# Candidates among crystals with the fluorite structure for a required formation energy

Which of 10 crystals with the fluorite structure has a formation energy of -0.994 eV/atom, within 0.030 eV/atom? The formation energy is calculated with PBE+D3(BJ) in VASP, one candidate at a time.

In the following table, the mean nearest-neighbour distance known from earlier calculations is shown for each candidate.

| candidate | mean nearest-neighbour distance (Å) |
|---|---|
| ZrS2 | 2.684 |
| ZrSe2 | 2.825 |
| CdCl2 | 2.820 |
| CuCl2 | 2.637 |
| BaCl2 | 3.173 |
| TaS2 | 2.587 |
| AgF2 | 2.341 |
| CaH2 | 2.319 |
| SrH2 | 2.515 |
| HfSe2 | 2.808 |

The choice is guided by earlier results for crystals with the fluorite structure, in which the formation energy is mostly lower where the mean nearest-neighbour distance is larger.

The first candidate is ZrSe2, and its formation energy comes out as -1.043 eV/atom.

Since the result is too low, a smaller mean nearest-neighbour distance is required. The candidate HfSe2 (2.808 Å) gives -0.966 eV/atom.

The target, -0.994 eV/atom, is met by this crystal, which is therefore the one sought.